### Finding the biaxial strain in the (0001) plane that gives AlBiO3 (R3c) the wanted density

At what biaxial strain in the (0001) plane does the density of AlBiO3 (R3c) come to 7.951 g/cm³ (within 0.030 g/cm³)? To find out, we ran PBE calculations in CP2K 2026.2. Runs can only be done at the following settings: -2, -1, 0, +1 and +2 %.

Our first run is at 0 %, with a result of 8.205 g/cm³. We know that stretching a crystal usually lowers its density. With the current value too high, that points toward +2 %, which comes out at 7.935 g/cm³. This falls inside the tolerance, so the search is finished. If we interpolate between the runs, the value would be exactly 7.951 g/cm³ at about +1.88 %.